Sought is a crystal among 12 crystals that contain tellurium whose effective hole mass is 1.4 mₑ (within 0.1 mₑ). Candidates are calculated one after the other with r2SCAN+D3(BJ), using VASP 6.6.1. For reference, minimum direct gap is listed below for all candidates, taken from calculations made earlier.

```json
[
  {"candidate": "MoTeSe", "structure": "P-3m1", "minimum direct gap (eV)": 1.308},
  {"candidate": "TeI4", "structure": "I4_1/amd", "minimum direct gap (eV)": 1.844},
  {"candidate": "Mg2Al2Te2S3", "structure": "P-3m1", "minimum direct gap (eV)": 3.249},
  {"candidate": "Al2TeSe", "structure": "R3m", "minimum direct gap (eV)": 1.821},
  {"candidate": "BiTeI", "structure": "P6_3mc", "minimum direct gap (eV)": 1.540},
  {"candidate": "TeH8C13", "structure": "P2/c", "minimum direct gap (eV)": 2.404},
  {"candidate": "BiSbTe2Se", "structure": "R3m", "minimum direct gap (eV)": 0.347},
  {"candidate": "W3MoTe2S6", "structure": "Pm", "minimum direct gap (eV)": 1.480},
  {"candidate": "Bi3SbTe3Se3", "structure": "Cm", "minimum direct gap (eV)": 0.398},
  {"candidate": "WMoTeSe3", "structure": "P3m1", "minimum direct gap (eV)": 0.847},
  {"candidate": "Bi2Te2Se", "structure": "R-3m", "minimum direct gap (eV)": 0.522},
  {"candidate": "Bi3SbTeSe3S2", "structure": "Cm", "minimum direct gap (eV)": 0.525}
]
```

The candidates were chosen with the help of a trend seen in earlier results for crystals that contain tellurium: where the minimum direct gap is larger, the effective hole mass is mostly larger as well. For W3MoTe2S6, the first candidate, an effective hole mass of 0.9 mₑ is calculated. With the result below the target, TeH8C13 is calculated next, as its minimum direct gap of 2.404 eV is larger. This yields 2.2 mₑ. Following a straight line through the last two results, a minimum direct gap of about 1.835 eV should fit. TeI4, with 1.844 eV, is the nearest remaining and gives 1.5 mₑ. The target of 1.4 mₑ is met within the tolerance, so this crystal is the one that was looked for.